The task is to find, among 13 crystals that contain tin, a crystal whose effective hole mass is 0.60 mₑ. A deviation of 0.03 mₑ is allowed. The calculations use rev-vdW-DF2 in VASP, one crystal after another. Start with what is known. Earlier calculations give the following band gaps for the candidates.

```
candidate,structure,band gap (eV)
Sn2OF2,C2/m,2.44
ZrHfSn2Se4S4,P3m1,0.46
ZrSnS4,P-3m1,0.79
CdSnS2,R3m,0.82
SnPbI4,R-3m,1.86
Mg2SiSnSb4,I-4,0.56
Ge3SnSe4S4,P1,1.17
Mg2SiSnN4,I-4,2.06
SnPbSeS,Amm2,0.67
GeSnS3,P2_1/c,1.27
SnSe2,CdI2 type,0.30
Sn2Se3S,P2/m,0.48
Sn3Se2S4,P3m1,0.71
```

For crystals that contain tin, earlier results link the two properties: a larger band gap mostly comes with a larger effective hole mass. This tells us which candidate to try.

The search begins with Sn2OF2, which gives 0.70 mₑ. The result lies above the target. So we turn to Mg2SiSnN4, which has a smaller band gap of 2.06 eV. Its value is 1.08 mₑ. For Mg2SiSnN4 the value moved the wrong way. The rule of thumb fails here. The band gap alone does not decide the result. We continue. We are too high. A crystal with a smaller band gap should help. CdSnS2 has 0.82 eV and gives 0.88 mₑ. The value is above the target. The next candidate should have a smaller band gap. We take SnSe2, whose band gap is 0.30 eV. The result is 0.59 mₑ. This crystal is the one we were looking for.